### Looking through crystals that contain zinc for a target minimum direct gap

This search goes through 13 crystals that contain zinc, calculating one minimum direct gap at a time with HSE06@PBE in GPAW, until one comes within 0.100 eV of 2.791 eV. For the structure relaxation, PBEsol was used, which is not the method behind the values shown here. The following table shows the known mean atomic mass of each candidate.

| candidate | mean atomic mass (u) |
|---|---|
| ZnH4SeN2 (P2_1) | 22.0 |
| ZnCd3S4 (Cmmm) | 66.4 |
| ZnIn4CdSe8 (C2) | 90.6 |
| ZnPb2Se3 (P3m1) | 119.4 |
| MgZn2Se3 (I-4m2) | 65.3 |
| Zn3HgTe4 (Cm) | 113.4 |
| LiZnSb (half-Heusler) | 64.7 |
| ZrZn2GeO6 (R3) | 39.1 |
| Zn3Sb2S2Cl8 (C2/m) | 52.5 |
| Zn2Cd2TeSe3 (P3m1) | 90.0 |
| Zn4GeS6 (Cc) | 47.9 |
| Zn2CdS3 (P3m1) | 56.6 |
| MgZn3Se2S2 (Amm2) | 55.3 |

For crystals that contain zinc, a higher mean atomic mass has mostly gone together with a smaller minimum direct gap in earlier results, and this helps us decide which candidate to try.

For ZnPb2Se3, the first candidate, the calculated minimum direct gap is 1.777 eV. The value lies below the target. We therefore choose a crystal with a lower mean atomic mass, namely Zn2Cd2TeSe3 (90.0 u), which gives 1.350 eV. Against the rule of thumb, Zn2Cd2TeSe3 took us further from the target. The mean atomic mass is clearly not the only factor, so the search continues. Since the result is below the target, we look for a lower mean atomic mass. MgZn3Se2S2, at 55.3 u, gives 2.833 eV. The search ends here, as this crystal matches what we were looking for.